# Search over share of K replaced by Na for a target volume per atom of KNbO3 (R3m)

The target is a volume per atom of 12.72 Å³ for KNbO3 (R3m), with a tolerance of 0.03 Å³. The setting varied is share of K replaced by Na, and each point is calculated with PBE in VASP. Only 0, 33.3, 66.7 and 100 % can be used as settings for the runs.

At 33.3 %, the first calculation yields 13.17 Å³. With the value too high and only one point so far, the next calculation is placed at 0 %, which yields 13.41 Å³. By a linear estimate, the target lies at about 96 %. The next run uses 100 %, the nearest available, and gives 12.73 Å³. The tolerance is met, and the search concludes.

The table gives every run in the order of execution.

```
share replaced (%)	volume per atom (Å³)
33.3	13.17
0	13.41
100	12.73
```